Finding the strain along [100] under uniaxial stress at which LaYSc2O6 (Cm) reaches a target volume per atom

Question: at which strain along [100] under uniaxial stress does the volume per atom of LaYSc2O6 (Cm) reach 12.750 Å³, within 0.009 Å³? Calculations with LDA in CP2K answer it. Runs are possible only at 0, +0.75, +1.5 and +2.25 %.

The first run, at 0 %, gives 12.692 Å³. The value so far is too low. Since stretching a crystal usually gives it more volume, the next run uses +1.5 %. It gives 12.809 Å³. A linear estimate places the target at about +0.74 %. Since +0.75 % is the nearest available setting, the next run uses it and gives 12.751 Å³. This lies within the tolerance, so the search ends after three runs.